## Band gap of crystals of two elements: search for a target value

Which of 9 crystals of two elements has a band gap of 2.129 eV within 0.100 eV? Candidates are calculated one after the other with PBE+SOC in GPAW. The input structures were relaxed with PBE prior to this work. For all candidates the mean atomic mass is available in advance:

| candidate | mean atomic mass (u) |
|---|---|
| GeO2 (Fd-3m) | 34.88 |
| IrRu (P4/nmm) | 146.64 |
| SiGe (Pmm2) | 50.36 |
| ZrIr3 (Cu3Au type) | 166.97 |
| HfO2 (P4_2/mnm) | 70.16 |
| YS (rock salt) | 60.48 |
| SnO2 (Fd-3m) | 50.24 |
| SiSn (Imm2) | 73.40 |
| ZnPt (P4/mmm) | 130.23 |

For crystals of two elements, earlier results indicate that a higher mean atomic mass mostly goes with a smaller band gap. The next candidate is chosen on this basis.

The search starts with SiSn, which gives 0.000 eV. Below target. Next is GeO2, with a lower mean atomic mass (34.88 u). Result: 2.537 eV. The linear estimate is a mean atomic mass of about 41.07 u. Among the candidates not yet calculated, SnO2 is closest with 50.24 u. It gives 1.352 eV. The search ends without a match. Based on the results so far and the selection rule, the wanted crystal should have a mean atomic mass between 34.88 u and 50.24 u, but none of the remaining candidates falls in that range. The closest result was that of GeO2, at 2.537 eV.